Which biaxial strain in the (0001) plane brings the volume per atom of HfNb2CN2 (P3m1) to 10.684 Å³, within 0.020 Å³, was established by successive LDA calculations with VASP. Only the settings -1.5, 0, +1.5 and +3 % can be examined, as the runs are restricted to these values.

The first calculation, at 0 %, gives 10.820 Å³. Because stretching a crystal usually gives it more volume, a result that is too high points to the side of the range where -1.5 % lies, and the run at that setting gave 10.676 Å³. This is close enough to the target of 10.684 Å³, and the search ended after two runs. Exactly 10.684 Å³ would correspond, by interpolation between the runs, to roughly -1.42 %.